At which strain along [11-20] under uniaxial stress does the mean nearest-neighbour distance of Sc3AlN4 (R-3m) reach 2.178 Å, within 0.001 Å? I answer this with PBE calculations in VASP. The available settings are -1.5, -1, -0.5 and 0 %. I cannot run the calculation at any other value.

The run at -1 % comes first and gives 2.184 Å.

At this point the result was too high. It is known that stretching a crystal usually moves its atoms apart, so the next run used -1.5 % and gave 2.178 Å. That is within the tolerance, so the search stops here.